We seek a crystal with a mean nearest-neighbour distance of 2.542 Å, within 0.040 Å, among 16 crystals of three elements. Each candidate is calculated in turn with SevenNet-0, using SevenNet 0.13.0. The mean atomic mass is already known for every candidate. The table below lists it.

| candidate | structure | mean atomic mass (u) |
|---|---|---|
| Al2CoRh | Heusler | 54.0 |
| YAlO3 | P6_3/mmc | 32.8 |
| Ca4As2O | I4/mmm | 46.6 |
| Zr2TiC3 | P-3m1 | 44.4 |
| Hf3MoN2 | Amm2 | 109.9 |
| ZrNiSi2 | Pmn2_1 | 51.5 |
| Ge6SeS5 | C2/m | 56.3 |
| TiBeCo2 | Heusler | 43.7 |
| ScTlSe2 | R-3m | 101.8 |
| KNaSe | half-Heusler | 47.0 |
| Sc4InN5 | R-3m | 36.5 |
| MgGeN2 | I-42d | 31.2 |
| KCrS2 | R-3m | 38.8 |
| ZrSi3O8 | R3m | 25.3 |
| Nb2Fe3Mo | R-3m | 74.9 |
| HfFeIr6 | Fm-3m | 173.5 |

Among crystals of three elements, the mean atomic mass and the mean nearest-neighbour distance mostly rise together, according to earlier results. The search uses this relation.

For the first candidate, Nb2Fe3Mo, the mean nearest-neighbour distance is 2.593 Å.

The value exceeds the target, so the search moves to a lower mean atomic mass. The next candidate, Ge6SeS5, has 56.3 u. It yields 2.594 Å.

For Ge6SeS5, the value moved the wrong way. The mean atomic mass alone does not determine the result. Further candidates are examined. Since the result is too high, a candidate with a lower mean atomic mass is chosen. ZrNiSi2 has a mean atomic mass of 51.5 u and gives 2.489 Å.

The target lies above this value. The next crystal should have a higher mean atomic mass, and Al2CoRh, at 54.0 u, is chosen. Its result is 2.547 Å.

This crystal is therefore the one sought, and the search ends.